We seek the pressure that brings the volume per atom of ScIn2AsP2 (P-6m2) to 26.44 Å³, within 0.20 Å³, using PBE+D3(BJ) calculations in VASP. Only the settings 0, 1.5, 3 and 4.5 GPa are available for calculation.

The first run is at 0 GPa and gives 27.16 Å³. It is known that pressure lowers the volume per atom. With the value too high, the search moves to 3 GPa, which gives 25.12 Å³. By a straight line through the last two points, the target lies at about 1.1 GPa. Next run at 1.5 GPa, the nearest possible setting, gives 25.95 Å³. Between 0 GPa and 1.5 GPa there is no further setting, and the target of 26.44 Å³ lies between their results. Neither result is within the tolerance. The best available is 1.5 GPa, which gives 25.95 Å³. Interpolating linearly gives an estimate of about 0.9 GPa for the target.